Task: set the biaxial strain in the (110) plane so that the density of ZrHfO4 (P-4m2) is 8.050 g/cm³, within 0.010 g/cm³. Method: PBE. Program: GPAW. Calculations can be done at -0.5, 0, +0.5 and +1 % and at no other setting.

First run at 0 %. Result: 8.113 g/cm³.
The value so far is too high. Since stretching a crystal usually lowers its density, the next setting is +0.5 %. It gives 8.048 g/cm³.
This lies within the tolerance. The search is complete after two runs.